**Screening crystals that contain potassium for a given bulk modulus**

Target: a bulk modulus of 46 GPa, within 5 GPa, among 13 crystals that contain potassium. Candidates are computed one by one using PBEsol in the unnamed plane-wave code. Earlier calculations give the formation energy of each candidate:

```
candidate  structure  formation energy (eV/atom)
ThK2F6         P-62m                      -3.616
Cs3KTl4O4         P1                      -0.977
KNaMnCl6        P312                      -1.373
K4BrCl3         R-3m                      -1.961
K3NaSe2O8      P-3m1                      -1.454
KSrTi2O6      P4/mmm                      -2.799
K2TaBiO6      P4/mmm                      -1.917
K5Ba2Sb3      I4/mmm                      -0.596
RbKBa6         P-6m2                       0.123
K2Na3F5       I4/mmm                      -2.661
KMgScN2        P-4m2                      -0.859
K2Na3Cl5      I4/mmm                      -1.882
CsK3I2Cl2     I4/mmm                      -1.775
```

For crystals that contain potassium, earlier results mostly pair a higher formation energy with a lower bulk modulus, and this guides the search. The search begins with K5Ba2Sb3, at 16 GPa. Since the value is too low, we pick Cs3KTl4O4 with its lower formation energy (-0.977 eV/atom) and obtain 20 GPa. From a straight line through the last two points, the formation energy should be near -3.454 eV/atom. We choose ThK2F6, with -3.616 eV/atom, and obtain 47 GPa. That is within tolerance. This crystal is the one looked for, and the search ends.